Adjustment of the mean nearest-neighbour distance of FeCoNiPt (Pmm2) by strain along [010] under uniaxial stress

The aim is to determine the strain along [010] under uniaxial stress for which FeCoNiPt (Pmm2) attains a mean nearest-neighbour distance of 2.491 Å, within a tolerance of 0.001 Å. The calculations are carried out in LAMMPS 22 Jul 2025 with EAM. Calculations are available only at the following settings: -1.6, -0.8, 0, +0.8 and +1.6 %.

Starting at 0 %, the value obtained is 2.483 Å. The value is too low, and one run alone does not indicate how the setting should change. A second calculation at -1.6 % yields 2.490 Å. This is close enough to the target of 2.491 Å to satisfy the tolerance. The search therefore ends, having required two runs.